## A wanted minimum direct gap among crystals of four elements: search notes

I go through 13 crystals of four elements one by one, calculating the minimum direct gap with HSE06 in VASP, until one is within 0.2 eV of 3.5 eV. The geometries come from an earlier relaxation with PBEsol.

The mean atomic mass is already known for every candidate:

| candidate | structure | mean atomic mass (u) |
|---|---|---|
| AlInCu2O4 | P2/m | 41.6 |
| AlGaBN3 | P3m1 | 24.9 |
| Al2Ga2AsP3 | P3m1 | 45.2 |
| SrCaTi2O6 | P4mm | 31.9 |
| GaInAsP | R3m | 72.6 |
| ScAlCu2O4 | P2/m | 32.9 |
| Y2AlGaO6 | R3 | 37.1 |
| Y6ScGaN8 | P2/m | 47.5 |
| Zn6TeSe4S | P3m1 | 72.3 |
| W2MoTeO12 | Pmmm | 49.0 |
| BaZrAl2O6 | R32 | 37.9 |
| Mg3ZnSn2O8 | R-3m | 36.0 |
| GaInAu2S4 | P222_1 | 88.3 |

Earlier results for crystals of four elements show that those with a higher mean atomic mass mostly have a smaller minimum direct gap. I use this to choose the next candidate. Run 1 is W2MoTeO12, giving 1.3 eV. Since the value is too low, I pick AlGaBN3, whose mean atomic mass is lower at 24.9 u. Result: 4.7 eV. Taking the last two results as a straight line, the target lies at a mean atomic mass near 33.4 u, so I calculate ScAlCu2O4 (32.9 u) next: 3.5 eV. It matches 3.5 eV within the tolerance, so this is the crystal I wanted.